Adjusting strain along [0001] under uniaxial stress to set the band gap of SnC (P6_3mc)

Target: band gap of SnC (P6_3mc) equal to 0.59 eV, tolerance 0.01 eV. Variable: strain along [0001] under uniaxial stress. Method: PBE. Program: the unnamed code. Runs are available only at the following settings: -1.2, 0, +1.2 and +2.4 %.

The first run is made at 0 % and gives 0.68 eV. This is above the target. One run does not show in which direction to move, so a second run is made at -1.2 %. It gives 0.71 eV. The last step went in the wrong direction. The next run is at +1.2 %, on the other side, and gives 0.59 eV. The result agrees with the target of 0.59 eV within the tolerance. The search is complete after three runs.

All runs described above are listed below in order of execution.

```
strain (%),band gap (eV)
0,0.68
-1.2,0.71
1.2,0.59
```